At which share of C replaced by B does the lattice parameter a of C (R-3m) reach 2.4659 Å, within 0.0030 Å? Calculations with rev-vdW-DF2 in VASP 6.6.1 answer this. The available settings are 0, 3.12, 6.25 and 12.5 %, and no others.

Start at 6.25 %. The result is 2.4912 Å.

The result is too high. To find which way to go, the next run is at 0 %. It gives 2.4658 Å.

This is within the tolerance of the target value. We stop here after two runs.